Search over biaxial strain in the (11-20) plane for a target mean nearest-neighbour distance in NaNbS2 (P6_3/mmc)

Using CHGNet 0.3.0 in the chgnet package, the biaxial strain in the (11-20) plane is varied until the mean nearest-neighbour distance of NaNbS2 (P6_3/mmc) lies within 0.0020 Å of 2.6004 Å. Only the settings -3, -1.5, 0, +1.5 and +3 % were available for the runs.

Starting at 0 %, the calculation gives 2.5894 Å.

The value so far is too low. Since stretching a crystal usually moves its atoms apart, the next setting is +1.5 %, which gives 2.5964 Å.

The last two runs, joined by a straight line, point to about +2.4 %. The run is made at +3 %, the nearest available setting, with a result of 2.6070 Å.

Since the target of 2.6004 Å falls between the results for +1.5 % and +3 %, and no setting lies between these two, no run can meet the tolerance. Setting +1.5 % gives the closest value, 2.5964 Å. Interpolating linearly, the target would be reached at about +2.1 %.